Calculations with r2SCAN+rVV10 in the unnamed code were performed for one candidate at a time, to identify which of 12 crystals of three elements has a bulk modulus of 85.03 GPa within 8.00 GPa.

For each candidate, the formation energy is available from earlier calculations and is given in the following table.

```
candidate,structure,formation energy (eV/atom)
Ge2SeS,Pmc2_1,-0.269
In3As2P,Imm2,-0.355
Be3CdO4,I-42m,-2.355
Al3As2P,Imm2,-0.647
GaBO3,R-3c,-2.404
Mg3ZnO4,P4/mmm,-2.666
Ca2SnO4,Pbam,-2.803
MgSiAs2,I-42d,-0.409
Ti4C3N,Pm-3m,-1.340
BaSnO2,P4mm,-2.141
In4Se3S,P3m1,-0.674
Ga2CoS4,P-3m1,-0.767
```

Within crystals of three elements, earlier results link a higher formation energy to a lower bulk modulus in most cases. The candidates were chosen on this basis. The calculation for Be3CdO4, taken first, yields 185.12 GPa. To lower the result, a candidate with a higher formation energy was selected: Ti4C3N, with −1.340 eV/atom. It gives 277.75 GPa. Ti4C3N moved the result away from the target. The formation energy thus does not fully govern the outcome, and the search was continued. To lower the result, a candidate with a higher formation energy was selected: In3As2P, with −0.355 eV/atom. It gives 63.56 GPa. From a straight line through the previous two results, the target corresponds to a formation energy of about −0.454 eV/atom. MgSiAs2, at −0.409 eV/atom, is nearest among those left. Its result is 67.08 GPa. This is below the target, so a crystal with a lower formation energy was chosen next: Al3As2P, whose formation energy is −0.647 eV/atom. It gives 82.17 GPa. With this result within the tolerance, the search is complete. It required five runs.